## Screening crystals of space group R-3 for a target elastic constant C13

Among 9 crystals of space group R-3, the one with an elastic constant C13 of 45.63 GPa, within 3.00 GPa, was sought by calculating one candidate after another with SevenNet-l3i5 in SevenNet 0.13.0. Earlier calculations give the mean nearest-neighbour distance of every candidate, and these values are collected in the following table.

| candidate | mean nearest-neighbour distance (Å) |
|---|---|
| Li2NbAsO6 | 1.904 |
| La2SnPbO6 | 2.205 |
| Li2NbSbS6 | 2.479 |
| Lu6AlGaO12 | 2.050 |
| Zr3Hf3AlPb | 2.848 |
| Li2NbBiO6 | 1.999 |
| Li2NbSbO6 | 2.006 |
| AlGaS3 | 2.396 |
| NiMo6S8 | 2.357 |

Earlier results for crystals of space group R-3 show that those with a larger mean nearest-neighbour distance mostly have a lower elastic constant C13, and this guided the choice of candidates.

The search begins with Li2NbAsO6, which gives an elastic constant C13 of 108.32 GPa.

Since the result lies above the target, the next candidate has a larger mean nearest-neighbour distance. It is Li2NbSbS6, at 2.479 Å, and it gives 26.43 GPa.

A linear estimate based on the last two results suggests a mean nearest-neighbour distance of about 2.344 Å. The nearest remaining candidate is NiMo6S8, at 2.357 Å, with a result of 44.02 GPa.

This is the crystal that was sought, and the search ends here.